### What biaxial strain in the (001) plane gives Ta3Nb4VN8 (Cm) the in-plane stress we are after

The question was at which biaxial strain in the (001) plane the in-plane stress of Ta3Nb4VN8 (Cm) reaches 10.056 GPa, to within 2.000 GPa. I've tried to answer it with PBEsol calculations in the unnamed code. We can run at -2.4, -1.2, +1.2 and +2.4 %, but not at anything in between or beyond those.

I started at -2.4 %, which gave -20.273 GPa.

So far the value had come out too low. As more stretching needs more tensile stress, the sensible next step was -1.2 %, and that run gave -9.638 GPa.

Fitting a straight line to the last two runs points to about +1.0 %. The run at +1.2 %, as close to that as the settings allow, gave 8.665 GPa.

That falls within the tolerance, so no further runs were needed.

The table below gathers all of those runs, in the order they were made.

| strain (%) | in-plane stress (GPa) |
|---|---|
| -2.4 | -20.273 |
| -1.2 | -9.638 |
| 1.2 | 8.665 |